The question is at which biaxial strain in the (010) plane the volume per atom of Ni3Sn2Bi2 (C2/m) reaches 19.12 Å³, within 0.03 Å³. I answered it with PBEsol calculations in SIESTA. We can only run the calculations at -3, -2, -1 and 0 %.

Starting at −3 % gives 18.55 Å³. The value so far is too low. Since stretching a crystal usually gives it more volume, the next run was −1 %, which gave 18.94 Å³. A linear estimate through the last two runs gives about −0.1 %. 0 % is the nearest setting there, with 19.13 Å³. This lies within the tolerance of the target, which ends the search.